**Selection of a crystal with a prescribed band gap from crystals that contain beryllium**

This entry documents a search among 9 crystals that contain beryllium for a band gap of 2.70 eV (tolerance 0.07 eV), evaluating candidates individually with PBE+D3 in ABINIT 10.8.3. The crystal structures were relaxed beforehand with PBE.

Listed below is the mean atomic mass of each candidate, which is known beforehand.

| candidate | structure | mean atomic mass (u) |
|---|---|---|
| BeSe | zinc blende | 44.0 |
| BeS | zinc blende | 20.5 |
| BeCd3Te2Se2 | P3m1 | 94.9 |
| NaBeAs | P6_3/mmc | 35.6 |
| Be4SeS3 | P-43m | 26.4 |
| Be3Cd3Se2S4 | P3m1 | 54.2 |
| Be4Se3S | P-43m | 38.1 |
| Be2SeS | P-4m2 | 32.3 |
| NaBeAs | half-Heusler | 35.6 |

Earlier results for crystals that contain beryllium show that those with a higher mean atomic mass mostly have a smaller band gap. This guides the choice of the next candidate. For Be4Se3S, the first crystal calculated, the band gap is 2.60 eV. Too low, so the search moves to a lower mean atomic mass. NaBeAs (P6_3/mmc), with 35.6 u, gives 1.31 eV. The result for NaBeAs (P6_3/mmc) moved away from the target, contrary to the rule of thumb. The mean atomic mass therefore does not determine the outcome alone. Since the result is below target, BeS is chosen for its lower mean atomic mass of 20.5 u. It gives 3.15 eV. A straight line through the last two results puts the target at a mean atomic mass of about 24.2 u. Of the remaining candidates, Be4SeS3 comes nearest (26.4 u) and gives 2.66 eV. This value lies within the tolerance, which identifies the crystal sought. The search stops after four runs.